This entry seeks the pressure at which YNi4B (P6/mmm) has a volume per atom of 11.64 Å³. A deviation of 0.03 Å³ is accepted. The runs use PBEsol in Quantum ESPRESSO 7.5. Each run must use one of the settings 0, 2.5, 5, 7.5 and 10 GPa.

Run one is at 0 GPa. It gives 11.97 Å³. The value so far is too high. It is known that pressure lowers the volume per atom. The next setting is chosen on the side this points to. That setting is 2.5 GPa. It gives 11.81 Å³.

A linear estimate from the last two runs puts the target near 5.2 GPa. The run is made at 5 GPa, the closest setting. The result is 11.66 Å³. The result at 5 GPa is 11.66 Å³. This satisfies the target of 11.64 Å³. The search took three runs.

All runs described above appear in the following table. They are given in the order of execution.

| pressure (GPa) | volume per atom (Å³) |
|---|---|
| 0 | 11.97 |
| 2.5 | 11.81 |
| 5 | 11.66 |